We searched 10 crystals with the Heusler structure for one with a linear thermal expansion coefficient at 300 K of 13.99 ×10⁻⁶/K, to within 0.20 ×10⁻⁶/K. Candidates were calculated one after the other with PET-OMAD-S in UPET. Earlier calculations give the shear modulus of every candidate. These values are collected in the table below.

```
candidate  shear modulus (GPa)
ZrAlNi2                  36.93
Sc2ZnCd                  33.35
HfAlPd2                  24.06
LuInCu2                  36.72
LiGa2Pt                  21.73
AlRu2W                   59.03
HfAlNi2                  47.47
HfInAg2                  24.77
HfInPd2                  40.21
LuInPd2                  31.48
```

The choice is guided by earlier results for crystals with the Heusler structure: those with a higher shear modulus mostly have a smaller linear thermal expansion coefficient at 300 K. The first candidate is LuInCu2, whose linear thermal expansion coefficient at 300 K comes out as 18.19 ×10⁻⁶/K. Too high a value calls for a higher shear modulus. The next candidate is AlRu2W, at 59.03 GPa, and it gives 8.26 ×10⁻⁶/K. Fitting a straight line to the last two results gives a shear modulus of about 46.16 GPa for the target. The next candidate is HfAlNi2 (47.47 GPa), the nearest one remaining, which gives 11.73 ×10⁻⁶/K. A straight line through the last two results puts the target at a shear modulus of about 39.94 GPa. Of the candidates left, HfInPd2 comes nearest (40.21 GPa), and it gives 13.34 ×10⁻⁶/K. The linear estimate based on the last two results is a shear modulus of about 37.28 GPa. We therefore calculated ZrAlNi2, whose shear modulus of 36.93 GPa is the closest among those left, and obtained 13.46 ×10⁻⁶/K. The search did not yield a suitable crystal for the target of 13.99 ×10⁻⁶/K. Based on the values obtained and the rule used to choose candidates, such a crystal should have a shear modulus between 36.72 GPa and 36.93 GPa. There is no untried candidate in this range. The nearest value was that of ZrAlNi2, 13.46 ×10⁻⁶/K.